## Mean nearest-neighbour distance of crystals of three elements: screening for a target value

Which of 10 crystals of three elements has a mean nearest-neighbour distance of 2.4027 Å, within 0.0400 Å? The mean nearest-neighbour distance is calculated with PBE in CP2K, one candidate at a time. The mean atomic mass, already known, is listed for each candidate:

```
candidate	mean atomic mass (u)
Ti2SiGe (Pmmm)	49.1
GeSnPb2 (R3m)	151.4
Y3ClO4 (P4/mmm)	45.8
Ca3PbO4 (C2/m)	48.9
Sr4TeO3 (Pm-3m)	65.8
Si3Ge3N8 (P-6)	29.6
In2Cd2O5 (P6_3/mmc)	59.4
Ba2ZrTe4 (I4/mmm)	125.2
Pb6Se5S (P2/m)	139.2
TiVC2 (R-3m)	30.7
```

The selection was guided by earlier results for crystals of three elements, according to which those with a higher mean atomic mass mostly have a larger mean nearest-neighbour distance. First run, Sr4TeO3: mean nearest-neighbour distance 2.8990 Å. This is too high, so a crystal with a lower mean atomic mass is taken next: Si3Ge3N8, with 29.6 u. It gives 1.7779 Å. The target corresponds, by a straight line through the two latest results, to a mean atomic mass of about 49.8 u. Ti2SiGe is closest at 49.1 u. It gives 2.6335 Å. A straight line through the last two results puts the target at a mean atomic mass of about 43.8 u. Of those left, Y3ClO4 comes nearest (45.8 u) and gives 2.3643 Å. The crystal sought is therefore this one. No further candidates were examined.